## Step by step: setting the minimum direct gap of C (diamond) with the thickness of a hydrogen-capped film with (111) faces

For C (diamond), we want to find the thickness of a hydrogen-capped film with (111) faces at which the minimum direct gap comes to 3.201 eV, within 0.020 eV. We answer this with calculations using r2SCAN in GPAW 26.7.0. The atomic positions and cell shapes come from an earlier relaxation with PBE. The settings available to us are limited to 6.2, 10.3, 14.4 and 18.6 Å, so the search has to stay within these values.

To start, we run the calculation at 14.4 Å. It gives 3.051 eV. So far the value is too low. To learn which way to move, we need a second point, and we take it at 18.6 Å. The result is 3.001 eV. The value got worse, which means we went in the wrong direction. We next run at 10.3 Å, on the opposite side, and get 3.193 eV. We have reached 3.201 eV within the tolerance, and the search ends here.

The following table gathers the runs we have just walked through, from first to last.

```
thickness (Å),minimum direct gap (eV)
14.4,3.051
18.6,3.001
10.3,3.193
```